**Finding the share of S replaced by Te that gives SrS (rock salt) a target transverse speed of sound**

The aim is to find the share of S replaced by Te at which SrS (rock salt) has a transverse speed of sound of 2.630 km/s, to within 0.050 km/s. Calculations use PET-OMAD-S in UPET. The available settings are 0, 25, 50, 75 and 100 %. No other settings can be run.

We start at 0 %. The result is 2.934 km/s. The starting setting was at the edge of the range, and its value is too high. So the search can only move one way. Next is 50 %, with a result of 2.443 km/s.

From a straight line through the last two points, the target lies at about 31 %. The run at 25 % gives 2.654 km/s. That is close enough to 2.630 km/s. No further runs are needed.